# Finding a target volume per atom for GdTaO4 (P2/c) by varying the biaxial strain in the (001) plane

Our question is simple to state: what biaxial strain in the (001) plane brings the volume per atom of GdTaO4 (P2/c) to 12.473 Å³, to within 0.020 Å³? Calculations with PBEsol in VASP will tell us. Runs are available at 0, +1, +2 and +3 % and at no other settings.

We start at +2 % and get 12.782 Å³. The result is too high, and stretching a crystal usually gives it more volume. Following that, we choose +1 % for the next run and obtain 12.619 Å³. The straight line through our last two points crosses the target near +0.1 %. Running at 0 %, the closest setting, gives 12.460 Å³. That result is close enough to 12.473 Å³, and we can stop.